The aim is to locate the strain along [11-20] under uniaxial stress for which Ge (P6_3/mmc) has a mean nearest-neighbour distance of 2.4583 Å, accurate to 0.0004 Å, and UPET calculations at the PET-MAD-S 1.6 level serve this purpose. In practice this question can only be addressed at -1, -0.5, 0, +0.5 and +1 %, since these are the only settings at which runs are possible.

A calculation at 0 % provides the starting value of 2.4625 Å. The result so far was too high, and since stretching a crystal usually moves its atoms apart, the next run used −1 %, which gave 2.4544 Å. The last two results, joined by a straight line, point to a setting of about −0.52 %. The nearest one, −0.5 %, gives 2.4585 Å. This lies within the tolerance, and the search ended there.